# Search over biaxial strain in the (001) plane for a chosen in-plane stress of Ga2O3 (C2/m)

At which biaxial strain in the (001) plane does the in-plane stress of Ga2O3 (C2/m) come to −6.1 GPa, within 0.7 GPa? This was answered with LDA calculations in CP2K. Runs were possible only at -2, -1, +1 and +2 %.

Run 1 was made at +1 % and gave 3.4 GPa. The last value came out too high. As more stretching needs more tensile stress, the appropriate side was clear, and −1 % produced −3.3 GPa.

A straight line through the last two runs reached the target at about −1.8 %. The nearest available setting, −2 %, gave −6.4 GPa. That met the target of −6.1 GPa within the tolerance, which closed the search.